Target: a density of 3.364 g/cm³ for B4C (Cm), within 0.070 g/cm³. To get there, the share of C replaced by Ge is changed and each run is calculated in MACE 0.3.16 with MACE-MPA-0. The available settings are 0, 33.3, 66.7 and 100 %, and no others can be run.

First run at 33.3 %: 3.141 g/cm³. The value is below the target. To learn the direction, 66.7 % is tried next and gives 3.386 g/cm³. With 3.386 g/cm³ at 66.7 %, the search ends.